A bulk modulus of 172 GPa, to within 6 GPa, is sought among 12 crystals that contain lanthanum. Each candidate in turn is calculated with PBEsol in the unnamed plane-wave code.

The following table lists the formation energy of the candidates, drawn from calculations carried out earlier.

```
candidate,formation energy (eV/atom)
Ba3LaPb2 (Immm),-0.45
La2BrCl5 (Pm),-2.46
LaLuAl2O6 (P-3m1),-3.18
La2MgHfO6 (R3),-3.38
LaScSe3 (Pnma),-1.90
LaScBr4Cl2 (Pm),-2.05
LaMnAs (P4/nmm),-0.70
LaScP (I4/mmm),-1.09
LaS (rock salt),-2.26
LaYAl2O6 (P-3m1),-3.20
La2InSi (Amm2),-0.59
LaMg2Ge2 (P-3m1),-0.49
```

Previous work on crystals that contain lanthanum shows that a higher formation energy usually goes with a lower bulk modulus. Within crystals that contain lanthanum, this serves as a guide when choosing which candidate to calculate.

First, LaMnAs is calculated, giving a bulk modulus of 55 GPa. The result is below the target, which points to a crystal with a lower formation energy. LaYAl2O6, whose formation energy is -3.20 eV/atom, gives 168 GPa. Being within the tolerance, this crystal satisfies the search, and no further candidates are examined.